This report covers a search for the pressure that gives MgB2 (P6/mmm) a basal-plane Drude plasma energy of 7.32 eV within 0.01 eV, based on PBE calculations in VASP. Only 0, 3, 6 and 9 GPa are available as settings for the runs.

The first run, at 0 GPa, gives 7.17 eV. Setting 6 GPa was chosen next. The first run, at the end of the available range, had given a value below the target, which leaves only settings on one side. The run with 6 GPa gives 7.28 eV. A straight line through the last two runs reaches the target at about 8.2 GPa. The nearest available setting, 9 GPa, gives 7.32 eV. That meets the target of 7.32 eV within the set tolerance, so no further runs are needed.

The runs described above are listed below in the order in which they were carried out.

```
pressure (GPa)  basal-plane Drude plasma energy (eV)
0                                               7.17
6                                               7.28
9                                               7.32
```